Here, 9 crystals of space group P-43m are candidates, and the task is to find one whose heat capacity at 300 K is 18.5 J/(K·mol of atoms), within 0.1 J/(K·mol of atoms). Heat capacity at 300 K is calculated for each in turn with PBEsol in VASP. Each candidate's volume per atom, known from earlier calculations, is given in the following table.

```
candidate    volume per atom (Å³)
Ga4SbP3                      22.1
Mg4Ag4BiSb3                  23.0
ZnHg3Te4                     32.8
BeCd3Te4                     30.8
Ga4SbAs3                     24.1
Ga4SbN3                      15.0
Al3InAs4                     24.1
TaNb3Ru4Sb4                  19.1
Al4AsN3                      13.0
```

Earlier results for crystals of space group P-43m show that those with a larger volume per atom mostly have a higher heat capacity at 300 K, and this guides the choice.

For the first candidate, Ga4SbP3, the result is 22.6 J/(K·mol of atoms).

Too high. Next comes Ga4SbN3, whose volume per atom is smaller at 15.0 Å³, and it gives 21.6 J/(K·mol of atoms).

Al4AsN3 follows, as its volume per atom of 13.0 Å³ is smaller and the last result was too high. The result is 18.5 J/(K·mol of atoms).

The search is complete, since this crystal's result is within the tolerance.